Films with (110) faces that contain oxygen screened by ionisation energy

The question is which of 10 films with (110) faces that contain oxygen reaches an ionisation energy of 7.6 eV to within 0.2 eV. Candidates are calculated one after another with PBEsol in GPAW.

Values of band gap from earlier calculations are given for all candidates in the table below.

```
candidate,crystal structure,film,band gap (eV)
BaSrO2(110),P4/mmm,5.4 Å,1.7
MgZnO2(110),P4/mmm,8.5 Å,1.3
TaBiO4(110),I4_1/amd,5.3 Å,3.1
TaAlO4(110),I4_1md,4.6 Å,3.9
RbAuO(110),I4/mmm,20.9 Å,1.4
Ta2O5(110),Cmmm,7.3 Å,2.7
HfTiO4(110),I4_1md,9.4 Å,3.0
NaHO(110),P2_1/m,9.4 Å,2.9
GeO2(110),I-42d,9.0 Å,2.1
NaAgO(110),I4/mmm,6.6 Å,1.5
```

The choice is guided by earlier results for films with (110) faces that contain oxygen: in most of them, a larger band gap is accompanied by a higher ionisation energy.

First to be calculated is RbAuO(110), with 3.3 eV. Below target. Next: TaBiO4(110), larger band gap (3.1 eV). Result: 7.5 eV. That identifies the crystal in question, and the search stops here.